### Finding the biaxial strain in the (001) plane at which Hf2P3I3 (Pm) reaches a target mean nearest-neighbour distance

Which biaxial strain in the (001) plane gives Hf2P3I3 (Pm) a mean nearest-neighbour distance of 2.549 Å, within 0.001 Å? Runs with PBE+D3(BJ) in GPAW are carried out until this is settled. Runs are available at -2, -1, 0, +1 and +2 % and at no other settings.

A first calculation is made at 0 %. The result is 2.546 Å.
The value obtained so far is too low. Since stretching a crystal usually moves its atoms apart, the next run uses +1 %, which gives 2.549 Å.
The result falls within the tolerance, and the search stops after two runs.